### On the share of Zn replaced by Cd required for a chosen bulk modulus in ZnO (zinc blende)

For ZnO (zinc blende), the bulk modulus is to be brought to 146.4 GPa, within 2.0 GPa, by varying the share of Zn replaced by Cd. Calculations with PBEsol in VASP supply the values. Only the settings 0, 25, 50, 75 and 100 % can be computed.

The first run, at 25 %, gives 133.9 GPa. The result lies below the target. To learn which way to move, a second run is made at 75 %. It gives 114.5 GPa.

As the previous step went in the wrong direction, the next run is made on the other side, at 0 %. It gives 145.2 GPa. The search ends here, after three runs. The result is within the tolerance.